At which strain along [11-20] under uniaxial stress does the volume per atom of W2MoSnS8 (P3m1) reach 18.750 Å³, within 0.020 Å³? This section answers the question with r2SCAN+D3(BJ) calculations in VASP 6.6.1. You may choose only among -3, -2, -1 and 0 %, since no other settings can be run.

At 0 %, the first run gives a value of 18.968 Å³.

We know that stretching a crystal usually gives it more volume. With the current value too high, this points to -2 % as the next setting, which gives 18.744 Å³. This meets the tolerance, and the search finishes.